The aim is to find the pressure for which CaSi (Cmcm) has a change in volume per atom of -3.1 %, to within 0.4 %. Calculations with PBEsol, carried out in ABINIT, serve this purpose. Calculations can be performed only at the following settings: 2, 4, 6 and 8 GPa.

At 8 GPa, the first run produces a value of -10.6 %. At the limit of the range the value obtained was lower than required. The search therefore moves inward to 6 GPa, for which the calculation gives -8.5 %. Drawing a straight line through the two most recent runs gives an estimate of about 0.9 GPa. Of the available settings, 2 GPa lies nearest, and the run there gives -3.2 %. The result is therefore close enough to the target of -3.1 %, and the search ends after three runs.